At what isotropic strain does the energy above the undeformed crystal of SrTiO3 (cubic perovskite) reach 8 meV/atom, within 2 meV/atom? This is determined by calculations with PBE in the unnamed plane-wave code. Runs can be carried out at the following settings only: +1.2, +1.8, +2.4 and +3 %.

The first run, at +1.8 %, gives 18 meV/atom. The value obtained is too high. Physically, the energy rises as the crystal is deformed further. The search accordingly proceeds to +1.2 %, with a result of 8 meV/atom. The target is 8 meV/atom, and this result falls within the tolerance. The search ends after two runs.